Target: a minimum direct gap of 1.6 eV, within 0.1 eV. Candidates: 9 films with (010) faces. Each is calculated in turn with r2SCAN in the unnamed plane-wave code. Mean nearest-neighbour distance for each candidate, from earlier calculations:

<table>
<tr><th>candidate</th><th>crystal structure</th><th>film</th><th>mean nearest-neighbour distance (Å)</th></tr>
<tr><td>SiGeO4(010)</td><td>Cmmm</td><td>15.3 Å</td><td>1.79</td></tr>
<tr><td>GaAlP2(010)</td><td>Pmc2_1</td><td>6.7 Å</td><td>2.30</td></tr>
<tr><td>TlAgSe(010)</td><td>Pnma</td><td>9.2 Å</td><td>2.75</td></tr>
<tr><td>Sc4AlN5(010)</td><td>Immm</td><td>8.9 Å</td><td>2.15</td></tr>
<tr><td>Cs2CuAuO2(010)</td><td>C2/m</td><td>11.6 Å</td><td>2.22</td></tr>
<tr><td>Ga2O3(010)</td><td>Pbcn</td><td>10.0 Å</td><td>1.91</td></tr>
<tr><td>AlBN2(010)</td><td>Pmc2_1</td><td>20.1 Å</td><td>1.66</td></tr>
<tr><td>Al2SiGeO7(010)</td><td>Cm</td><td>7.8 Å</td><td>1.71</td></tr>
<tr><td>Ba2ZnAsN(010)</td><td>P2_1/m</td><td>8.3 Å</td><td>2.24</td></tr>
</table>

For films with (010) faces, earlier results indicate that the minimum direct gap is mostly smaller where the mean nearest-neighbour distance is larger. The search uses this to decide which candidate to try. The search starts with AlBN2(010). The result is 2.6 eV. The result is above the target. Ga2O3(010) has a larger mean nearest-neighbour distance (1.91 Å) and is tried next. It gives 1.6 eV. This is the crystal searched for. The search ends.